Our target is a strain normal to the plane of −0.6 % for MgAl2C2 (P-3m1), with a tolerance of 0.1 %. The setting we vary is the biaxial strain in the (11-20) plane, and each run uses PET-OMat-S in UPET 0.3.1. The available settings are -1.6, -0.8, +0.8 and +1.6 %. Calculations at any other setting cannot be requested.

We start at −0.8 % and obtain 0.3 %.

So far the result is too high, and a crystal that is stretched in a plane usually gets thinner across it. The search therefore moves to +1.6 %, on the side that corrects this, and obtains −0.6 %. That is close enough to −0.6 % to fall within the tolerance, and the search stops after two runs.